The task here is to find the biaxial strain in the (001) plane that brings the minimum optical phonon frequency of CaF2 (fluorite) to 210 cm⁻¹, with a tolerance of 3 cm⁻¹. The answer comes from calculations with PBE using GPAW 26.7.0. Calculations are available only at the following settings: 0, +1.5, +3 and +4.5 %.

The search begins at 0 %, where the result is 232 cm⁻¹.

Since the first run already sat at one end of the range of settings and its value was too high, the remaining candidates all lie on one side of it. Of these, +1.5 % comes next, and it gives 217 cm⁻¹.

We are closer now, though not yet there, so we go on in the same direction to +4.5 %. This gives 184 cm⁻¹.

The results at +1.5 % and +4.5 % enclose the target. We therefore run at +3 %, in between, and get 201 cm⁻¹.

No available setting meets the target. The neighbouring settings +1.5 % and +3 % give results on either side of 210 cm⁻¹, yet both fall outside the tolerance. The nearest is +1.5 %, with 217 cm⁻¹, and linear interpolation between the two places the target at about +2.2 %.